Which biaxial strain in the (100) plane gives LaYAl2O6 (I-42m) an effective hole mass of 1.07 mₑ within 0.01 mₑ? Calculations with PBEsol in the unnamed plane-wave code answer this. No settings other than 0, +1, +2 and +3 % can be run.

The search begins at +3 %, with a result of 0.94 mₑ. At the end of the range, the first run fell short of the target. That leaves the settings on one side only. With +2 %, the result is 0.96 mₑ. The last step went the right way but not far enough. Going further, to +1 %, gives 0.98 mₑ. The last step did not go far enough. Continuing in the same direction to 0 % yields 1.07 mₑ. The tolerance is met, and the search concludes.

The runs, in the order in which they were made:

| strain (%) | hole mass (mₑ) |
|---|---|
| 3 | 0.94 |
| 2 | 0.96 |
| 1 | 0.98 |
| 0 | 1.07 |